## Controlling the mean nearest-neighbour distance of PbO2 (rutile) with the pressure: a worked exercise

The mean nearest-neighbour distance of PbO2 (rutile) depends on the pressure. We look for the pressure at which it equals 2.1489 Å, within 0.0020 Å. All runs use PBEsol in VASP. Only the settings 0, 1.5, 3 and 6 GPa are available for the calculations.

A first calculation at 0 GPa yields 2.1749 Å. We have a value that is too high. It is known that pressure usually brings the atoms closer together. That points the search toward 1.5 GPa. With 1.5 GPa we obtain 2.1617 Å. From the last two points, a straight line predicts the target at roughly 3.0 GPa. We choose 3 GPa, which is closest. The result is 2.1501 Å. The value matches the target within the tolerance. The search is complete after three runs.